The task: find the biaxial strain in the (010) plane at which CuSn4 (Ccce) has a density of 7.480 g/cm³, give or take 0.020 g/cm³. Calculations with PBE, run in the unnamed plane-wave code, will answer it. In this tutorial, the only settings we can run are -3, -1.5, 0, +1.5 and +3 %.

Our first try is at 0 %, and it gives 7.239 g/cm³. So far the value is too low. Since stretching a crystal usually lowers its density, the next setting should lie on the side this points to, so we try -3 %. It gives 7.481 g/cm³. This result is close enough to the target of 7.480 g/cm³, and the search stops here after two runs. An interpolation between the runs suggests that exactly 7.480 g/cm³ lies at about -2.99 %.